# Setting the in-plane stress of Nb2W2TeSe7 (Pm) through the biaxial strain in the (001) plane

This section finds the biaxial strain in the (001) plane that gives Nb2W2TeSe7 (Pm) an in-plane stress of -6.070 GPa. The tolerance is 0.600 GPa. PBE+D3(BJ) calculations in VASP 6.6.1 are used. The choice of setting is limited to -3, -1.5, +1.5 and +3 %.

The search begins at -1.5 %, which gives -3.038 GPa.

The current result is too high. It is known that more stretching needs more tensile stress. This points to -3 %, which gives -6.009 GPa. That is close enough to -6.070 GPa. No further runs are needed.